Crystals of three elements: selection by volume per atom

A search was made among 11 crystals of three elements for a volume per atom of 13.55 Å³, within 0.20 Å³, with each candidate calculated in turn using AM05 in Quantum ESPRESSO.

The table below gives the known mean atomic mass of each candidate.

```
candidate	structure	mean atomic mass (u)
NbWMo2	P4/mmm	117.16
Al3CoRu2	P-3m1	57.00
AgNbO3	P4mm	49.75
HfSiC2	P6_3mc	57.65
In2CdTe4	I-4	121.78
NiPdAs	P-62m	80.01
ZrSnO4	Cmmm	45.66
HfMoN2	P-6m2	75.61
BaPbO3	cubic perovskite	78.51
KMgF3	cubic perovskite	24.08
ScNbO4	P-4m2	33.64
```

Earlier work on crystals of three elements had shown a general tendency for a higher mean atomic mass to accompany a larger volume per atom, and the search followed this tendency.

For AgNbO3, the first candidate, the calculated volume per atom was 12.51 Å³.

As the value fell short of the target, the next candidate was Al3CoRu2, whose mean atomic mass was higher at 57.00 u. The result was 12.57 Å³.

To raise the result, a candidate with a higher mean atomic mass was selected, namely HfSiC2 (57.65 u). It gave 13.04 Å³.

The value lay below the target, so the search moved to a higher mean atomic mass. For HfMoN2, with 75.61 u, the calculation gave 10.69 Å³.

The value for HfMoN2 departed from the target rather than approaching it, indicating that factors other than the mean atomic mass were involved. Being too low, the result led to the choice of NiPdAs, a crystal with a higher mean atomic mass of 80.01 u, which yielded 13.52 Å³.

The value agreed with the target of 13.55 Å³, so this crystal was taken as the one sought.